Screening crystals that contain cadmium for a given Young's modulus

The aim is to find, among 11 crystals that contain cadmium, one with a Young's modulus of 61.18 GPa, to within 4.00 GPa. Candidates are calculated one after another with MACE-MPA-0, using MACE 0.3.16.

The table below collects the mean nearest-neighbour distance for every candidate, as found in earlier calculations.

| candidate | mean nearest-neighbour distance (Å) |
|---|---|
| Mg9Zn2CdO12 (C2/m) | 2.105 |
| MgZnCdO3 (C2/m) | 2.133 |
| Mg2Zn2CdSe5 (Imm2) | 2.558 |
| Mg2ZnCdSe4 (R-3m) | 2.748 |
| Cd4TeSeS2 (C2/m) | 2.765 |
| Mg3Cd5O8 (Pm) | 2.075 |
| CdCuSeS (Pmm2) | 2.390 |
| Cd2Ag2AsPO8 (Amm2) | 1.831 |
| ZrCdB2O6 (R-3) | 1.559 |
| Cd5TeSeS3 (Imm2) | 2.629 |
| Li3Cd (Cu3Au type) | 2.964 |

In previous results for crystals that contain cadmium, the Young's modulus is mostly lower when the mean nearest-neighbour distance is larger. That trend guides which candidate to try.

Candidate 1 is Li3Cd. The calculation gives 27.17 GPa. Since the value lies below the target, we take Cd4TeSeS2, whose mean nearest-neighbour distance is smaller at 2.765 Å. Its result is 59.29 GPa. Cd4TeSeS2 comes out at 59.29 GPa, close enough to 61.18 GPa. In total two runs were needed.